### Searching among crystals of two elements for a chosen minimum direct gap

Among 9 crystals of two elements, the task is to identify a crystal whose minimum direct gap equals 3.4 eV within 0.3 eV. Each candidate in turn is calculated with r2SCAN in VASP 6.6.1. All structures entering these calculations had previously been relaxed with HSE06+D3. The following table gives the mean atomic mass of each candidate, which is known beforehand.

\begin{tabular}{lrr}
\hline
candidate & structure & mean atomic mass (u) \\
\hline
InBr3 & C2/m & 88.6 \\
CO2 & P4\_2/mnm & 14.7 \\
CF4 & C2/c & 17.6 \\
CS2 & Pbcn & 25.4 \\
Te2C & Pbcn & 89.1 \\
As2Se3 & C2/m & 77.4 \\
CO2 & Pbcn & 14.7 \\
HgO & Pnma & 108.3 \\
SnS2 & P6\_3mc & 60.9 \\
\hline
\end{tabular}

Earlier results for crystals of two elements indicate that a higher mean atomic mass mostly goes together with a smaller minimum direct gap. The choice of candidates was based on this.

For CO2 (P4_2/mnm), the first candidate, the minimum direct gap is 7.6 eV. The value exceeds the target, and the search therefore moves to a higher mean atomic mass. For As2Se3, with a mean atomic mass of 77.4 u, the result is 0.8 eV. A linear estimate from the two most recent results places the target near a mean atomic mass of 53.4 u. Among the crystals left, SnS2, with 60.9 u, is closest and yields 2.0 eV. This is too low, so a crystal with a lower mean atomic mass is tried next: CS2, whose mean atomic mass is 25.4 u. It gives 3.4 eV. Since this lies within the tolerance, the crystal in question is the one sought, and the search stops after four runs.